Finding the biaxial strain in the (0001) plane that gives Na8InHg3Pb4 (P-6m2) a chosen volume per atom

This search uses PBE in the unnamed plane-wave code to find the biaxial strain in the (0001) plane at which Na8InHg3Pb4 (P-6m2) reaches a volume per atom of 31.3 Å³ within 0.1 Å³. The available settings are -1.5, 0, +1.5 and +3 %. Any answer therefore has to be one of these values.

To start, we try 0 %, which gives 30.5 Å³.

The result so far is too low. Since stretching a crystal usually gives it more volume, the next setting should lie on the side that corrects this, so we ran +3 %, which gave 32.0 Å³.

Assuming the result changes linearly through the last two runs, the target lies at about +1.6 %. Using the nearest possible setting, +1.5 %, we obtain 31.2 Å³.

This result meets the target within the tolerance, so we stopped the search at this point.

To see the runs side by side, the table below gives each of them in the order it was carried out.

```
strain (%)  volume per atom (Å³)
0                           30.5
3                           32.0
1.5                         31.2
```